The target is a bulk modulus of 116 GPa, with a tolerance of 4 GPa. There are 14 crystals of space group P-4m2 to choose from. Each bulk modulus comes from a PBEsol calculation in VASP. The following values of the mean nearest-neighbour distance were calculated earlier. There is one per candidate.

```
candidate   mean nearest-neighbour distance (Å)
Al2BiAs                                   2.560
Al2CS                                     2.067
CsKMgS2                                   2.863
SiSn2Pb                                   2.701
CsKMgTe2                                  3.179
AlAgTe2                                   2.672
TaNbRu2Sb2                                2.651
In2BiSb                                   2.854
Cd4Se3S                                   2.599
CsKMgSe2                                  2.977
In3AuP2Te2                                2.616
InBAs2                                    2.272
Sc2NiPdSb2                                2.648
GaAlAs2                                   2.456
```

Among crystals of space group P-4m2, a larger mean nearest-neighbour distance usually goes with a lower bulk modulus. The search uses this to pick the next candidate.

Candidate one is SiSn2Pb. Its calculated bulk modulus is 45 GPa. The value falls short of the target. The search moves to a smaller mean nearest-neighbour distance. InBAs2 has 2.272 Å and gives 83 GPa. This is too low. So a crystal with a smaller mean nearest-neighbour distance is next: Al2CS, with 2.067 Å. It gives 118 GPa. The search is complete after three runs. This crystal meets the target.